This workflow searches 14 films that contain niobium for an ionisation energy of 5.04 eV, accepting results within 0.10 eV. Each candidate is calculated in turn with PBEsol in GPAW. For reference, the table below lists the mean nearest-neighbour distance of every candidate, taken from earlier calculations.

```
candidate         crystal structure    film  mean nearest-neighbour distance (Å)
YNbSN2(11-20)                 P-6m2   3.6 Å                               2.0860
NbSi2BiO8(100)                I-4m2   3.4 Å                               1.7201
NbGaC2(11-20)                 P-3m1   3.5 Å                               1.9965
LiNbS2(11-20)              P6_3/mmc   8.3 Å                               2.4315
KLiNb2Se4(11-20)              P-3m1   7.0 Å                               2.6072
NbVBi2O8(100)                 I-4m2   7.4 Å                               1.8487
NbInO4(001)                    P2/c   7.7 Å                               1.9196
NbSeBr(001)                   F-43m  10.3 Å                               2.5713
Nb2O5(110)                     C2/m  11.0 Å                               1.8243
NbCuO3(11-20)                  R-3c  10.3 Å                               1.8780
NbVO5(010)                       Cm   7.4 Å                               1.7251
NbBiTe4(110)                   Imma   5.7 Å                               2.7012
Nb2SeCO2(100)                  P2_1   5.4 Å                               1.9700
ScNbC2(10-10)                  R-3m   3.7 Å                               2.1095
```

For films that contain niobium, earlier calculations indicate that a lower ionisation energy mostly accompanies a larger mean nearest-neighbour distance. The candidates are ranked accordingly.

For the first candidate, NbGaC2(11-20), the result is 4.64 eV.

Too low. The next choice is NbCuO3(11-20), whose mean nearest-neighbour distance of 1.8780 Å is smaller, and it yields 5.63 eV.

Drawing a straight line through the two most recent results points to a mean nearest-neighbour distance near 1.9486 Å. We therefore try Nb2SeCO2(100) (1.9700 Å) and obtain 5.23 eV.

After three runs, the workflow stops without finding a suitable crystal. The rule that guided the search, taken together with the values obtained, places the required mean nearest-neighbour distance between 1.9700 Å and 1.9965 Å. No untried candidate lies within that interval. The nearest value came from Nb2SeCO2(100), with 5.23 eV.